**Strain along [11-20] under uniaxial stress and the transverse strain of Zn2Hg3Te3Se2 (R3m)**

PBE calculations in the unnamed code locate the strain along [11-20] under uniaxial stress that gives Zn2Hg3Te3Se2 (R3m) a transverse strain of -0.4 %, within 0.1 %. We can run calculations only at -2.4, -1.2, +1.2 and +2.4 %.

We start at -2.4 % and obtain 0.8 %.

The current result is too high, and a crystal that is stretched in one direction usually shrinks across it. The search therefore tries -1.2 % next and obtains 0.4 %.

The straight line through the two latest runs hits the target at about +1.2 %. We take +1.2 %, the nearest setting, and obtain -0.4 %.

This lies within the tolerance around the target of -0.4 %, so the search stops after three runs.